For InSe (single layer), the question is which biaxial strain in its plane yields a minimum direct gap of 1.979 eV, within 0.010 eV. The answer is sought through r2SCAN+D4 calculations performed with VASP. Only the settings -0.5, 0, +0.5 and +1 % are accessible to the calculations.

Starting at +1 %, the value obtained is 1.892 eV. An extreme setting was used for the first run, and the resulting value fell short of the target. The remaining settings all lie on one side of it. Of these, +0.5 % came next and gave 1.985 eV. The target is thereby reached within the tolerance, which ends the search after a total of two runs. Interpolation between the calculated points gives about +0.532 % for a value of exactly 1.979 eV.